# A search of crystals that contain lead for a given maximum zone-centre phonon frequency without LO shift

This experiment searches 10 crystals that contain lead for a maximum zone-centre phonon frequency without LO shift of 332.2 cm⁻¹, allowing 20.0 cm⁻¹ either way. Each candidate is calculated separately with SevenNet-0, using SevenNet 0.13.0.

For each candidate, the table lists the bulk modulus obtained in earlier calculations.

| candidate | bulk modulus (GPa) |
|---|---|
| TiCrPb2O6 (P4/mmm) | 152 |
| TiPbSeO2 (P4/mmm) | 117 |
| Cs2HgPbBr6 (P4/mmm) | 21 |
| Pb2ClF3 (R3m) | 35 |
| Ba2Zr3PbO9 (P4/mmm) | 154 |
| Li2Ta2PbO7 (I4/mmm) | 109 |
| SrTi2PbO6 (Pmm2) | 55 |
| MnPb3Te2Se2 (Pm) | 34 |
| YbPbTe2 (R-3m) | 33 |
| Ba4PbO5 (I4/mmm) | 65 |

For crystals that contain lead, earlier results suggest that the bulk modulus and the maximum zone-centre phonon frequency without LO shift mostly rise together. Candidates with a higher bulk modulus are therefore expected to have a higher maximum zone-centre phonon frequency without LO shift.

Starting with TiCrPb2O6, the calculated maximum zone-centre phonon frequency without LO shift is 449.0 cm⁻¹. Since the value is too high, the next crystal should have a lower bulk modulus. The choice is TiPbSeO2, at 117 GPa, and it yields 333.6 cm⁻¹. The deviation is within the tolerance. The crystal sought has therefore been found after two runs.